## Tuning the electron affinity of GeSb2Te4 (single layer) through the share of Ge replaced by Sn

To find the share of Ge replaced by Sn at which GeSb2Te4 (single layer) attains an electron affinity of 4.22 eV, within 0.01 eV, we performed a series of PBEsol calculations with GPAW 26.7.0. Structural relaxation had been carried out separately with PBE before the properties were computed. Since runs are possible only at 0, 33.3, 66.7 and 100 %, the answer is restricted to these values.

An initial calculation at 0 % yields 4.01 eV. The opening run used an extreme setting and fell short of the target. This left settings on only one side to test, so 33.3 % was tried next and yielded 4.10 eV. A straight line through the last two results reaches the target at about 78 %. The nearest available setting is 66.7 %, which gives 4.17 eV. The straight line defined by the last two results crosses the target at approximately 91 %, so the next run was made at 100 %, the nearest available setting. It yields 4.22 eV. This value lies within the tolerance, so the search was complete after four runs.